Matching a target formation energy within crystals of space group P4/mmm

The question is which of 10 crystals of space group P4/mmm has a formation energy of -0.49 eV/atom, within 0.07 eV/atom. The formation energy is calculated with PBEsol in CP2K 2026.2, one candidate at a time. The following table gives the mean nearest-neighbour distance of the candidates. These values come from earlier calculations.

```
candidate   mean nearest-neighbour distance (Å)
ZrHfMo2N4                                  2.19
HfNbCr2Mo4                                 2.68
La2LuAlO6                                  2.10
Co2AuSn                                    2.68
Lu2Y2O                                     2.57
TiNiSi2                                    2.58
NbCo2Ru                                    2.60
IrRu                                       2.68
InAlN2                                     2.22
TaPbNO2                                    2.18
```

Earlier results cover crystals of space group P4/mmm. Within this group, the formation energy is mostly higher when the mean nearest-neighbour distance is larger. This trend guides the next choice.

1. First, Lu2Y2O is tried. Its formation energy is -1.15 eV/atom.
2. Too low. The next pick is Co2AuSn, whose mean nearest-neighbour distance is larger, at 2.68 Å. It gives 0.26 eV/atom.
3. The last two results define a straight line. It reaches the target near a mean nearest-neighbour distance of 2.62 Å. NbCo2Ru is the nearest candidate left, at 2.60 Å. It gives -0.15 eV/atom.
4. A linear estimate from the last two results gives a mean nearest-neighbour distance of about 2.53 Å. The closest remaining candidate is TiNiSi2, with 2.58 Å. Its result is -0.57 eV/atom.

Outcome: no crystal found. Range expected for the mean nearest-neighbour distance: 2.58 Å to 2.60 Å. This range follows from the results so far and the search rule. No untried candidate lies within it. Closest result: -0.57 eV/atom, obtained for TiNiSi2. Runs made in total: four runs.